**Maximum zone-centre phonon frequency without LO shift of crystals that contain strontium: search for a target value**

To find which of 12 crystals that contain strontium has a maximum zone-centre phonon frequency without LO shift of 810 cm⁻¹ within 20 cm⁻¹, candidates are calculated singly with PBEsol in GPAW. Known values of the mean atomic mass for all candidates are given below.

| candidate | mean atomic mass (u) |
|---|---|
| SrCd2As2 (P-3m1) | 92.46 |
| Sr2HfTiO6 (I4/m) | 49.76 |
| NaSr2SiCl (P4mm) | 52.35 |
| Sr2AgPtAs2 (P-6m2) | 104.67 |
| Sr3HfTi2O9 (P-3m1) | 45.41 |
| SrZn2P2 (P-3m1) | 56.07 |
| BaSrTi2O6 (Fm-3m) | 41.67 |
| SrMoO3 (cubic perovskite) | 46.31 |
| SrAl2Si2 (P-3m1) | 39.55 |
| SrMgTi2O6 (P4mm) | 30.37 |
| SrCaO2 (P-6m2) | 39.92 |
| SrAuGe3 (I4mm) | 100.50 |

The choice among crystals that contain strontium is guided by earlier results. Within crystals that contain strontium, a higher mean atomic mass mostly comes with a lower maximum zone-centre phonon frequency without LO shift.

SrCd2As2 comes first and gives a maximum zone-centre phonon frequency without LO shift of 170 cm⁻¹. Too low, so the search moves to a lower mean atomic mass. SrMgTi2O6, with 30.37 u, gives 800 cm⁻¹. This crystal meets the target of 810 cm⁻¹, so the search stops here.